# Finding the biaxial strain in the (100) plane that gives HfSn3O8 (Cmmm) a chosen band gap

Using PBEsol in VASP, I searched for the biaxial strain in the (100) plane at which HfSn3O8 (Cmmm) has a band gap of 2.069 eV, with a tolerance of 0.020 eV. For this part of the report, the only settings that could be modelled were -2.25, -1.5, -0.75 and 0 %.

The search began with a run at 0 %, giving 1.835 eV. The first run used the setting at one end of the available range, and the value it gave was too low. This meant that only the settings on one side of it were left to try, so the next run used −1.5 %, which gave 2.058 eV. The result is within the tolerance of the target, so the search finished after two runs.